Among 16 single layers, you look for an electron affinity of 4.50 eV, with a tolerance of 0.04 eV. The calculations run one by one in VASP 6.6.1 with PBE+D3(BJ). All calculations use geometries relaxed beforehand with PBE. We start from known values. The next table gives the band gap of each candidate from earlier work.

| candidate | band gap (eV) |
|---|---|
| GaIn3Te2SeS | 1.3 |
| Bi2S2O | 1.0 |
| Bi2S3 | 1.4 |
| Bi2Se2O | 1.0 |
| Sb2S3 | 1.2 |
| BaSn2PbF8 | 4.4 |
| Bi2Te2O | 0.5 |
| SiP | 1.9 |
| CuAgI2 | 1.7 |
| SiAs | 1.7 |
| In4Te2SeS | 1.3 |
| Al2SeS | 2.0 |
| Ga2In2Te2SeS | 1.2 |
| Si3AsP2 | 1.7 |
| InAgI2 | 2.1 |
| GeSn2Se6 | 0.4 |

The choice follows a trend from earlier results for single layers. Where the band gap is larger, the electron affinity is mostly smaller.

1. The search begins with Si3AsP2. The calculation yields an electron affinity of 3.93 eV.
2. That is too low, so the next candidate has a smaller band gap: Bi2Se2O, with 1.0 eV. It gives 4.27 eV.
3. Joining the last two results by a straight line, you expect the target at a band gap of about 0.5 eV. You pick Bi2Te2O, at 0.5 eV, and get 4.52 eV.

The value is close enough to 4.50 eV, so this crystal is the answer.